### Search over pressure for a target lattice parameter c in NbMoSe4 (P-6m2)

Objective: a lattice parameter c of 12.14 Å ± 0.03 Å for NbMoSe4 (P-6m2), reached by adjusting the pressure. Method: PBE+D3(BJ), run in GPAW. The search is confined to 0, 2, 4, 6 and 8 GPa, since runs are possible at these settings only.

Run 1 at 0 GPa: 12.58 Å. The result so far is too high, and pressure usually shortens the lattice parameters. On that basis the search continues with 4 GPa, which returns 12.14 Å. This meets the target: at 4 GPa the value is 12.14 Å, after two runs.